# Required biaxial strain in the (001) plane for a given volume per atom of Si5GeSnC5 (Cm)

I want to know at what biaxial strain in the (001) plane the volume per atom of Si5GeSnC5 (Cm) comes to 16.775 Å³, within 0.050 Å³, and I determine this from PET-MAD-S 1.6 calculations run in UPET 0.3.1. My runs are limited to -2, -1, 0, +1 and +2 %.

A first calculation at 0 % yields 17.293 Å³. The value so far is too high. Since stretching a crystal usually gives it more volume, I moved to -1 %, which gave 17.009 Å³. From the last two runs, a linear estimate points to about -1.8 %, so I chose -2 % as the nearest available setting. It gives 16.755 Å³. That is within tolerance, so I stopped there.